The task is to find the pressure at which the mean nearest-neighbour distance of Si7GeC6 (Cm) reaches 1.820 Å, within 0.001 Å. This is answered by calculations with PBEsol in SIESTA 5.4.2. Only the settings 0, 2, 4 and 8 GPa are available for the runs.

The first run, at 0 GPa, gives 1.845 Å. The result so far is too high, and since pressure usually brings the atoms closer together, the setting 2 GPa is the appropriate next step. It gives 1.838 Å.

The straight line through the two most recent results meets the target at roughly 7.1 GPa. At 8 GPa, the nearest setting available, the result is 1.820 Å. The target is thus met within the tolerance, and the search concludes after three runs.